Searching among sheets that contain titanium for a given ionisation energy

Our task is to find, among 15 sheets that contain titanium, a crystal whose ionisation energy is 5.789 eV, within 0.060 eV. Each candidate is calculated in turn with rev-vdW-DF2, using VASP. The mean nearest-neighbour distance of each candidate is known from earlier calculations and is listed below.

| candidate | form | mean nearest-neighbour distance (Å) |
|---|---|---|
| ZrTi2Sn2Se10 | 2 layers | 2.620 |
| TiZnAs2S8 | 2 layers | 2.227 |
| ZrHf2TiSe8 | single layer | 2.612 |
| TiMnI6 | single layer | 2.770 |
| TiS2 | single layer | 2.439 |
| Hf4TiSnS12 | single layer | 2.509 |
| TiTe2 | single layer | 2.793 |
| Ti2Tl2AsPSe10 | single layer | 2.439 |
| Hf2TiSe3S3 | 2 layers | 2.529 |
| Hf2TiS6 | 2 layers | 2.478 |
| Zr2TiSe6 | single layer | 2.622 |
| TiGeO3 | single layer | 1.928 |
| Zr2HfTiSe8 | single layer | 2.633 |
| HfTiSe2S2 | single layer | 2.498 |
| TiNiCl6 | 2 layers | 2.354 |

A useful guide comes from earlier results for sheets that contain titanium. Those with a larger mean nearest-neighbour distance mostly have a lower ionisation energy, so we pick candidates with this in mind.

First we calculate Hf2TiS6 and find 6.302 eV. This is too high, so we turn to a crystal with a larger mean nearest-neighbour distance: TiMnI6, whose mean nearest-neighbour distance is 2.770 Å. It gives 5.661 eV. Joining the last two results by a straight line, we expect the target at a mean nearest-neighbour distance near 2.712 Å. The closest remaining candidate is Zr2HfTiSe8 (2.633 Å), which gives 5.551 eV. For Zr2HfTiSe8, the result went the wrong way despite the rule of thumb. Clearly the mean nearest-neighbour distance does not decide everything, and the search goes on. We fall short of the target, so the next candidate is Hf2TiSe3S3, with a smaller mean nearest-neighbour distance of 2.529 Å. Its result is 5.763 eV. This value is within the tolerance, so this crystal is the one we wanted.